Using MACE 0.3.16 with MACE-MPA-0, the workflow calculates the maximum zone-centre phonon frequency without LO shift of 11 crystals of space group Amm2 one by one until it finds a value of 819.0 cm⁻¹, within 30.0 cm⁻¹.

The following table gives the mean nearest-neighbour distance of the candidates, taken from calculations made earlier.

\begin{tabular}{lr}
\hline
candidate & mean nearest-neighbour distance (Å) \\
\hline
Ni3Pd2PtSi3 & 2.3623 \\
ScNbSn2O6 & 2.0093 \\
CsLiTa2O6 & 2.0269 \\
ScTaGe2O6 & 1.9468 \\
Ag3Au3Sn2 & 2.9526 \\
Zr3Ru2MoSi3 & 2.5861 \\
HfWO5 & 1.9343 \\
Co2Cu3AgSn2 & 2.6191 \\
KLaHf2O6 & 2.1933 \\
Ga3Au & 2.7300 \\
Hf3MoN2 & 2.1659 \\
\hline
\end{tabular}

For crystals of space group Amm2, a larger mean nearest-neighbour distance has mostly been found together with a lower maximum zone-centre phonon frequency without LO shift in earlier results. The search uses this to decide which candidate to calculate next. The first candidate is Ag3Au3Sn2, whose maximum zone-centre phonon frequency without LO shift comes out as 125.0 cm⁻¹. This is too low, so the next candidate should have a smaller mean nearest-neighbour distance. The choice is CsLiTa2O6, whose mean nearest-neighbour distance is 2.0269 Å, and it gives 835.5 cm⁻¹. With this value the crystal meets the requirement, and no further candidates need to be calculated.